**Adjusting strain along [100] under uniaxial stress to reach a chosen uniaxial stress in ZrTaNbN3 (Amm2)**

Goal: a uniaxial stress of -3.5 GPa (tolerance 0.8 GPa) for ZrTaNbN3 (Amm2), by adjusting the strain along [100] under uniaxial stress. Method: PBEsol in VASP. My runs are restricted to a fixed set of settings, namely -1.5, -0.75, +0.75 and +1.5 %.

I began with a run at -1.5 %, which gave -8.0 GPa. So far the result is too low. It is known that more stretching needs more tensile stress. On that basis I continued with +0.75 %, which gave 4.0 GPa. A straight line through the last two runs reaches the target at about -0.66 %. The nearest available setting is -0.75 %, which gave -4.0 GPa. The result lies within the tolerance of the target, so no further runs are needed.